Question: at which pressure does the lattice parameter c of NiCu (R-3m) reach 12.127 Å, within 0.004 Å? Calculations with PBEsol in SIESTA 5.4.2 answer it. The only available settings are 0, 2, 4 and 6 GPa.

A first run at 0 GPa yields 12.188 Å. Pressure usually shortens the lattice parameters. With the current value too high, the next setting is 4 GPa, which yields 12.126 Å. This is within tolerance of the target, so the search ends.